## Exercise: adjusting the biaxial strain in the (001) plane to set the density of Si3Ge2Sn3C4 (Cm)

The task is to find the biaxial strain in the (001) plane at which Si3Ge2Sn3C4 (Cm) has a density of 5.30 g/cm³, within 0.01 g/cm³. The calculations are carried out with PBEsol in VASP. The runs are restricted to -1.6, -0.8, 0, +0.8 and +1.6 %, and no other settings can be used.

At 0 %, the first calculation gives 5.36 g/cm³. The current value is too high, and stretching a crystal usually lowers its density. This points towards +0.8 %, where the result is 5.30 g/cm³. This result is close enough to the target, so no further runs are needed.